## Screening crystals that contain tin for a given band gap

To find which of 14 crystals that contain tin has a band gap of 1.064 eV within 0.100 eV, we run r2SCAN calculations in GPAW 26.7.0, one candidate at a time. The structures used here come from a prior relaxation with PBE.

For guidance, the table below gives the known mean atomic mass of every candidate.

```
candidate                  mean atomic mass (u)
BaSnO3 (cubic perovskite)                    61
Li4SnS3O (Cmc2_1)                            29
Si2GeSnO8 (P1)                               31
SnSiO4 (P6_3)                                35
Mn2WSn (Heusler)                            103
ZrHfSn2O6 (P4/mmm)                           60
SnO2 (P3_221)                                50
AlCuSn2O6 (R3)                               42
Ba2ZrSnO6 (P4/mmm)                           58
SnCO4 (C2)                                   32
AgSn2 (fluorite)                            115
CdSnTeSe (R3m)                              109
InSn3 (I4/mmm)                              118
Mg3Sn (Cu3Au type)                           48
```

The choice is guided by earlier results for crystals that contain tin: those whose mean atomic mass is higher mostly have a band gap that is smaller. The search opens with Li4SnS3O, and its band gap is 2.143 eV. Since the result is above the target, the next candidate should have a higher mean atomic mass. We pick SnO2 (50 u), which gives 2.374 eV. Contrary to expectation, SnO2 takes us further from the target. The mean atomic mass is evidently not the whole story, and the search continues. With the result above the target, we try BaSnO3, whose mean atomic mass of 61 u is higher. Its result is 1.065 eV. That makes it the crystal the search was after, and it ends after three runs.